The question is which biaxial strain in the (001) plane gives MgZnO2 (P4/mmm) a band gap of 1.45 eV, to within 0.02 eV. I answered it with WC calculations in Quantum ESPRESSO 7.5. Runs are only available at 0, +1, +2 and +3 %.

A first run at 0 % gives 1.56 eV. The value from the first run, at the edge of the available settings, is too high. That leaves one direction only, and +1 % gives 1.44 eV. This is within the tolerance, and the search is done. Interpolated, the exact value 1.45 eV falls at about +0.92 %.